Search for a specified volume per atom among crystals of space group C2/m

This memo describes a search among 14 crystals of space group C2/m for one with a volume per atom of 29.7 Å³, within 0.8 Å³. Candidates are calculated one by one with PBEsol in VASP 6.6.1. For all candidates, the mean atomic mass is available in advance, as given in the following table.

| candidate | mean atomic mass (u) |
|---|---|
| Pb2TeSe | 155.24 |
| Zr6P5C | 59.52 |
| V2CrInO8 | 33.06 |
| Li3Al2Sb2 | 45.47 |
| Sc3AlIn2N6 | 39.63 |
| Sc4AlGaN6 | 30.05 |
| Mn2CoIr | 90.26 |
| Ti2Ta2Nb2C3 | 75.50 |
| NaCu3S2 | 46.29 |
| Mg2ZnO3 | 27.00 |
| Zn3Sb2S2Cl8 | 52.49 |
| FeNiB8 | 20.10 |
| BaMg2BiAs | 93.97 |
| TiFeBi2O6 | 61.77 |

Within crystals of space group C2/m, earlier results show a larger volume per atom for most of those with a higher mean atomic mass. This serves as a guide in choosing among the candidates. The search begins with Sc3AlIn2N6. Its volume per atom is calculated as 11.2 Å³. The result lies below the target, so Pb2TeSe is taken next because of its higher mean atomic mass of 155.24 u. It gives 30.8 Å³. The result lies above the target, so BaMg2BiAs is taken next because of its lower mean atomic mass of 93.97 u. It gives 29.7 Å³. This is the crystal that was sought, and the search ends.